Control of the phonon-limited electron mobility at 300 K across the stress of GaAlN2 (R-3m) through the strain along [0001] under uniaxial stress

At what strain along [0001] under uniaxial stress does the phonon-limited electron mobility at 300 K across the stress of GaAlN2 (R-3m) come to 536.0 cm²/(V s), within 3.0 cm²/(V s)? Calculations with PBEsol in Quantum ESPRESSO 7.5 provide the answer. The mobility also draws on other calculations: HSE06 bands from VASP, and GGA electron–phonon couplings from Quantum ESPRESSO. Only a fixed set of settings could be run, namely -0.8, 0, +0.8 and +1.6 %.

I began at 0 %, which gave 508.9 cm²/(V s). The result lay below the target, and with only one run the direction was unclear. A run at +0.8 % gave 508.1 cm²/(V s).

Moving in that direction increased the distance from the target, so the next setting was -0.8 %, on the other side. It gave 536.6 cm²/(V s). This is within the tolerance, so the search ended there after three runs.